## Screening of nitrogen-doped crystals by gap between filled and empty levels

Target: gap between filled and empty levels of 0.892 eV, within 0.040 eV, among 10 nitrogen-doped crystals. Method PBEsol, program VASP, one candidate per run.

For reference, the change in volume per atom of each candidate, known from previous calculations, is tabulated here.

```
candidate  crystal structure                                                                defect  change in volume (%)
SnSiO4                  Cmmm                                             N-doped, cell of 24 atoms                  0.88
ZnGaPS                   R3m                                             N-doped, cell of 28 atoms                 -3.60
SiC3                     R3m  N-doped, −0.75% biaxial strain in the (0001) plane, cell of 28 atoms                 -0.54
SrSnCO                  P3m1                                             N-doped, cell of 36 atoms                  0.44
TiSi3O8                 Immm                                             N-doped, cell of 36 atoms                  0.69
ZrHfSi2O8                I-4                                             N-doped, cell of 24 atoms                  0.82
Si3SnO8                 Cmmm                                             N-doped, cell of 48 atoms                  0.36
ZnS                 wurtzite                                             N-doped, cell of 36 atoms                 -2.82
SiC                   P6_3mc   N-doped, −1.6% biaxial strain in the (0001) plane, cell of 32 atoms                 -0.32
MgTiO3                  C2/m                                             N-doped, cell of 30 atoms                  0.45
```

Earlier results for nitrogen-doped crystals show that those with a larger change in volume per atom mostly have a larger gap between filled and empty levels. This trend, which holds for nitrogen-doped crystals, was used to guide the choice.

1. The first candidate is N-doped SiC3. Its gap between filled and empty levels comes out as 0.000 eV.
2. Below target, hence a candidate with a larger change in volume per atom: N-doped ZrHfSi2O8 (change in volume per atom 0.82 %) gives 0.895 eV.

With this result the search ends, since this crystal is the one being looked for.